Search over biaxial strain in its plane for a target film height of GaInSe2 (single layer)

For GaInSe2 (single layer), I searched for the biaxial strain in its plane that brings the film height to 5.095 Å ± 0.005 Å. All runs used MACE-MPA-0 in MACE 0.3.16. Only the settings -1.5, -0.75, 0, +0.75 and +1.5 % are open to me for calculations.

At +1.5 %, the first result was 5.065 Å. I started at the end of the available range and got a value that was too low. That leaves only the settings on one side, and I continued with 0 %, which gave 5.120 Å. From a straight line through the last two runs I expected the target near +0.68 %. The run at +0.75 %, the nearest setting, gave 5.093 Å. The result lies within the tolerance of the target, so no further runs are needed.